This section describes a search: at which biaxial strain in the (0001) plane does the mean nearest-neighbour distance of Ta2NbN3 (P-6) come to 2.0777 Å, within 0.0020 Å? The calculations were done with PET-OMat-S, using UPET. We can run the calculation at -3.6, -2.4, -1.2 and 0 %, and at no other setting.

The search begins at -2.4 %, with a result of 2.0637 Å. The result so far is too low, and stretching a crystal usually moves its atoms apart. On that basis the search continues with 0 %, which returns 2.0893 Å. Drawing a straight line through the last two results, we expect the target at about -1.1 %. The nearest setting we can use is -1.2 %, and it gives 2.0764 Å. With this result inside the tolerance, the search is complete. It took three runs in total.